Using PBEsol in Quantum ESPRESSO, the maximum zone-centre phonon frequency without LO shift is calculated for candidates from a set of 10 crystals that contain lanthanum, one after another, until one reaches 256.1 cm⁻¹ within 10.0 cm⁻¹.

From earlier calculations, the bulk modulus is known for every candidate. The values are shown below.

```
candidate,bulk modulus (GPa)
CaLa (P4/mmm),24
La3ScN (Pm-3m),61
LaAg (CsCl type),58
LaAlInN3 (P3m1),162
KLaO2 (R-3m),72
RbLaS2 (R-3m),41
LaSi (Pnma),74
LaCu5 (P6/mmm),118
LaSb (rock salt),58
LaAlGe (I4_1md),79
```

In earlier results for crystals that contain lanthanum, those with a higher bulk modulus mostly had a higher maximum zone-centre phonon frequency without LO shift. The search relies on this trend when choosing candidates.

1. The search begins with KLaO2, and the calculation gives 413.8 cm⁻¹.
2. Because the last result is too high, the search moves to a crystal with a lower bulk modulus, namely CaLa (24 GPa). The result is 151.1 cm⁻¹.
3. A straight line fitted to the previous two results reaches the target at a bulk modulus of about 43 GPa. Of those not yet calculated, RbLaS2 (41 GPa) comes nearest and yields 237.4 cm⁻¹.
4. Since the result is below the target, a crystal with a higher bulk modulus is chosen next. This is LaSb, whose bulk modulus is 58 GPa, and its result is 125.6 cm⁻¹.
5. Here the rule of thumb fails: LaSb moves the result away from the target. The bulk modulus alone cannot predict the outcome, so the search proceeds. Because the last result is too low, the search moves to a crystal with a higher bulk modulus, namely La3ScN (61 GPa). The result is 258.8 cm⁻¹.

Since this result is within the tolerance of the target value, the search among the candidates is complete.